The aim of this search is to find which of 14 crystals that contain gallium has a band gap of 1.857 eV, within 0.080 eV. The band gap is calculated for one candidate at a time with HSE06@PBE in GPAW 26.7.0. Before the present calculations, r2SCAN had been used to relax the crystal structures. The mean atomic mass of each candidate is already known and is listed in the following table.

```json
[
  {"candidate": "GaIn2P3 (Imm2)", "mean atomic mass (u)": 65},
  {"candidate": "GaInAsP (Pmn2_1)", "mean atomic mass (u)": 73},
  {"candidate": "AlGaAsP (R3m)", "mean atomic mass (u)": 51},
  {"candidate": "AlGa2As3 (Cm)", "mean atomic mass (u)": 65},
  {"candidate": "AlGa2As2P (P3m1)", "mean atomic mass (u)": 58},
  {"candidate": "GaInO3 (R3c)", "mean atomic mass (u)": 47},
  {"candidate": "Al3GaSbAs2P (Pm)", "mean atomic mass (u)": 57},
  {"candidate": "Ga4InAs5 (I-4)", "mean atomic mass (u)": 77},
  {"candidate": "YAl2GaN4 (C2/m)", "mean atomic mass (u)": 34},
  {"candidate": "GaAlN2 (C2/m)", "mean atomic mass (u)": 31},
  {"candidate": "AlGaIn2S6 (P-6m2)", "mean atomic mass (u)": 52},
  {"candidate": "Al3Ga2InP6 (Pm)", "mean atomic mass (u)": 43},
  {"candidate": "Ga3InP4 (P3m1)", "mean atomic mass (u)": 56},
  {"candidate": "Ga3As2P (Cc)", "mean atomic mass (u)": 65}
]
```

Among crystals that contain gallium, earlier results indicate that a higher mean atomic mass mostly goes with a smaller band gap. The selection of candidates is guided accordingly.

The first candidate is Al3Ga2InP6, whose band gap comes out as 2.152 eV. As the value is too high, the search moved to a higher mean atomic mass, taking GaInO3 (47 u). The outcome was 3.296 eV. For GaInO3, the rule of thumb did not hold: the result moved away from the target. Evidently more than the mean atomic mass is involved, and the search proceeds. Because the result is too high, a candidate with a higher mean atomic mass followed, namely GaInAsP with 73 u. The calculated value is 1.190 eV. The result lies below the target. Accordingly, GaIn2P3 was selected, whose mean atomic mass of 65 u is lower. Its calculation yielded 1.544 eV. The last two results, taken on a straight line, point to a mean atomic mass of approximately 58 u. This is best matched among the remaining crystals by AlGa2As2P, with 58 u. The result was 1.880 eV. As this agrees with the target of 1.857 eV, the crystal in question is the one sought, found after five runs.